For 11 crystals of space group P4/mmm, the transverse speed of sound is calculated successively with MACE-MPA-0 in MACE 0.3.16 until one is found with a value of 3.17 km/s, within 0.08 km/s. The mean atomic mass of each candidate is already known and is listed in the following table.

\begin{tabular}{lr}
\hline
candidate & mean atomic mass (u) \\
\hline
CaCdO2 & 46 \\
Cs2NaLaCl6 & 64 \\
Sr3Hf2NbO9 & 57 \\
CuPdIr4 & 156 \\
InPbS2 & 97 \\
MnCoNi6 & 58 \\
LiInPt2 & 128 \\
SrHf2SnO6 & 66 \\
SrCaNb2O6 & 41 \\
AuPd & 152 \\
HgCdTe2 & 142 \\
\hline
\end{tabular}

Among crystals of space group P4/mmm, previous calculations indicate that a higher mean atomic mass generally accompanies a lower transverse speed of sound. The search is directed accordingly. The first calculation concerns SrCaNb2O6 and yields a transverse speed of sound of 3.66 km/s. Since the value exceeds the target, the search turns to a crystal with a higher mean atomic mass, namely SrHf2SnO6 (66 u). The result is 3.12 km/s. The value lies within the tolerance of the target, and the crystal sought has been identified after two runs.